Here is how I found the pressure at which Ga2In2Se3S (P3m1) has a volume per atom of 25.72 Å³, to within 0.07 Å³. All runs were done with r2SCAN+D3(BJ) in VASP 6.6.1. Bear in mind that the calculations can be set up at 0, 0.5, 1 and 2 GPa and at no other settings.

I started at 0 GPa and got 26.16 Å³. Since the value was too high and pressure lowers the volume per atom, the sensible next step was 1 GPa. It gave 25.32 Å³. A linear estimate from the last two runs gives roughly 0.52 GPa, and since 0.5 GPa is the nearest available setting, I ran that and obtained 25.71 Å³. Since this lies within the tolerance, the search was complete after three runs.